## Share of Nb replaced by Ta and the mean nearest-neighbour distance of HfNb3O8 (Pmmm)

Search log for HfNb3O8 (Pmmm): which share of Nb replaced by Ta gives a mean nearest-neighbour distance of 2.0530 Å, with a tolerance of 0.0010 Å? Each point is a SevenNet-0 calculation in SevenNet 0.13.0. Only 0, 33.3, 66.7 and 100 % are available as settings for the runs.

The search starts at 66.7 %, which gives 2.0440 Å. Below target so far. To find out which way to go, the next run is at 100 % and gives 2.0378 Å.

From the last two runs, a linear estimate gives roughly 18 %. The closest setting that can be run is 33.3 %, and it yields 2.0533 Å. That is within tolerance, so the search stops here.